The task is to pick out, from 10 crystals of space group Pmm2 that contain phosphorus, a crystal whose band gap is 1.113 eV within 0.040 eV. Candidates are run one after another with WC in SIESTA.

Known mean atomic mass for all candidates:

| candidate | mean atomic mass (u) |
|---|---|
| Ga3As2P | 65 |
| GaIn3P4 | 67 |
| AlInAsP | 62 |
| GaIn3SbP3 | 79 |
| GaIn3As3P | 84 |
| TaNb3P4 | 73 |
| GaInSbP | 84 |
| Al2In2AsP3 | 56 |
| InSbAsP | 86 |
| GaInAsP | 73 |

Within crystals of space group Pmm2 that contain phosphorus, earlier results suggest that a higher mean atomic mass mostly means a smaller band gap. Candidates picked with that in mind.

Began with Al2In2AsP3 and got 1.253 eV.

Result above target. Next candidate AlInAsP, whose mean atomic mass of 62 u is higher. It gives 1.098 eV.

This is the crystal sought (target 1.113 eV). Search stopped after two runs.